Our task is to find a crystal. It should have an ionisation energy of 8.40 eV, within 0.10 eV. The candidates are 11 films that contain silicon, and we calculate them one by one with r2SCAN in the unnamed code. Before these calculations, the structures were relaxed. The method used for that step was PBEsol. We already know the band gap for every candidate from earlier calculations. Here they are.

| candidate | crystal structure | film | band gap (eV) |
|---|---|---|---|
| TaSiC2(11-20) | R3m | 6.4 Å | 0.3 |
| Si2Ge4Sn3C(100) | Imm2 | 4.0 Å | 0.5 |
| Sc2Si2O7(110) | C2/m | 5.1 Å | 4.3 |
| SiGe2Sn(11-20) | P3m1 | 4.1 Å, H-capped | 2.9 |
| Si4Ge3SnC2(010) | Cm | 3.6 Å | 1.0 |
| SiGeSn(11-20) | P3m1 | 4.2 Å, H-capped | 2.2 |
| Si4GeC(11-20) | P3m1 | 3.6 Å | 0.7 |
| SiGe2Pb(11-20) | P3m1 | 10.4 Å | 0.4 |
| Si9C(11-20) | R3m | 3.7 Å | 0.8 |
| SiO2(010) | Pna2_1 | 14.1 Å | 4.4 |
| TiSiN2O(010) | Cc | 8.7 Å | 2.1 |

Here is a useful pattern from earlier results. Among films that contain silicon, the ionisation energy is mostly higher when the band gap is larger. This guides the search.

We start with Si4GeC(11-20). The calculation gives 5.13 eV. This result is too low. So we pick a crystal with a larger band gap. We choose SiO2(010), whose band gap is 4.4 eV. It gives 8.35 eV. Here we have found the crystal we were looking for. No more candidates need checking.